The question was which of 14 crystals that contain tellurium would give a Sommerfeld coefficient of 7.1 mJ/(K²·mol of atoms), with a tolerance of 0.2 mJ/(K²·mol of atoms). Candidates were calculated one after the other with PBEsol+DMFT in w2dynamics. The calculations started from crystal structures that had been relaxed with r2SCAN+rVV10. The calculations assume a paramagnet at 600 K.

We started from the maximum instantaneous d-shell moment of the candidates, which earlier calculations had already provided, as given below.

| candidate | max. instantaneous moment of a d shell (μB) |
|---|---|
| TiMoTe2S2 (P3m1) | 1.8 |
| Ti2TeSe2S (P3m1) | 1.5 |
| TiMoTe2S2 (P-6m2) | 1.8 |
| Pt2MoTe3Se3 (P3m1) | 2.1 |
| TiMoTe4 (P-6m2) | 1.8 |
| ZrMoTe2S2 (P-6m2) | 1.7 |
| VTe2 (CdI2 type) | 2.2 |
| VTe2 (P6_3/mmc) | 2.0 |
| Nb2Te2SeS (P3m1) | 1.8 |
| V2TeSe2S (P3m1) | 2.0 |
| VTe2 (P6_3mc) | 2.2 |
| MoTe2 (CdI2 type) | 1.8 |
| TiTe2 (P6_3mc) | 1.5 |
| MoSnTe4 (P-6m2) | 1.8 |

Previous results for crystals that contain tellurium pointed to a larger Sommerfeld coefficient in those with a larger maximum instantaneous d-shell moment, and this served as the guide for the search.

1. TiTe2 was taken first, and its Sommerfeld coefficient came out at 1.6 mJ/(K²·mol of atoms).
2. That was too low, so a crystal with a larger maximum instantaneous d-shell moment came next: VTe2 (P6_3/mmc), whose maximum instantaneous d-shell moment was 2.0 μB. It gave 7.1 mJ/(K²·mol of atoms).

This was the crystal we had been looking for, and the search ended there.